Which of the crystals of space group P-6m2 that contain nitrogen has the longitudinal speed of sound we need

To find a crystal with a longitudinal speed of sound of 7.2 km/s (within 0.1 km/s) among 9 crystals of space group P-6m2 that contain nitrogen, I ran PET-OMat-S calculations in UPET, one candidate after another. For guidance, the table below gives the known mean atomic mass of each candidate.

| candidate | mean atomic mass (u) |
|---|---|
| Ta2Nb3N5 | 71.07 |
| Ti2Ta2VN5 | 57.86 |
| Ta2W3CN4 | 98.15 |
| TiTa4N5 | 84.17 |
| Ta5MoN6 | 90.40 |
| TaNb2VN4 | 59.22 |
| Mg2CrMoN4 | 31.57 |
| Ta2Nb2CrN5 | 66.97 |
| Zr2NCl | 57.98 |

For crystals of space group P-6m2 that contain nitrogen, previous results suggest that where the mean atomic mass is higher, the longitudinal speed of sound is mostly lower. I let that guide the search.

First up was Ti2Ta2VN5, at 7.7 km/s. Too high, so I moved to a crystal with a higher mean atomic mass, namely Ta2Nb2CrN5 (66.97 u), which gave 7.1 km/s. This crystal fits the target, so no further candidates needed checking.